The task is to find the biaxial strain in the (010) plane at which the volume per atom of MgPdTe4 (P2_1/c) reaches 26.11 Å³, within 0.03 Å³. PBEsol calculations in VASP provide the answer. The available runs cover -1, -0.5, 0, +0.5 and +1 % and no settings in between.

The search begins at 0 %, which gives 26.35 Å³. The current result is too high, and stretching a crystal usually gives it more volume. The search therefore tries -1 % next and obtains 26.11 Å³. The result lies within the tolerance, which ends the search after two runs.